Target: a distance to the site's neighbours of 2.619 Å for AlRu (CsCl type), tolerance 0.003 Å. Variable: share of Al replaced by Nb. Calculations: PET-MAD-S 1.6 in UPET 0.3.1. Calculations can be carried out for 0, 6.25, 12.5 and 25 % only, and at no other setting.

The first run, at 0 %, gives 2.581 Å. First run at an extreme setting: value too low. Remaining settings are all on one side. Next run: 6.25 %, result 2.612 Å. The last step went in the right direction but not far enough. The next run is at 25 %, further on. It gives 2.626 Å. The last two runs, joined by a straight line, give an estimate of about 15.6 %. The next run is at 12.5 %, the nearest setting available, and gives 2.625 Å. The results for the adjacent settings 6.25 % and 12.5 % enclose 2.619 Å, yet each lies outside the tolerance. The closest result belongs to 12.5 % and amounts to 2.625 Å. Joining the two results by a straight line gives an estimate of about 9.6 % for the target.